Let us find the biaxial strain in the (001) plane at which PdSi (Pnma) reaches a density of 7.655 g/cm³, to within 0.010 g/cm³. We try settings one at a time, calculating each with UPET at the PET-OMAD-S level. Only the settings -1.5, -0.75, 0, +0.75 and +1.5 % are open to us, so we work with these.

We start at -1.5 %. The result is 7.796 g/cm³. So far the result is too high. Here it helps that stretching a crystal usually lowers its density. Following that, we move to 0 %, which gives 7.688 g/cm³.

A straight line through the last two runs reaches the target at about +0.46 %. The nearest available setting is +0.75 %, and it gives 7.635 g/cm³. Here the search runs out of settings. Between the neighbours 0 % and +0.75 % the result passes through 7.655 g/cm³, but neither lands within the tolerance. We report +0.75 % as the closest, with 7.635 g/cm³, and note that a straight line between the two results meets the target at about +0.47 %.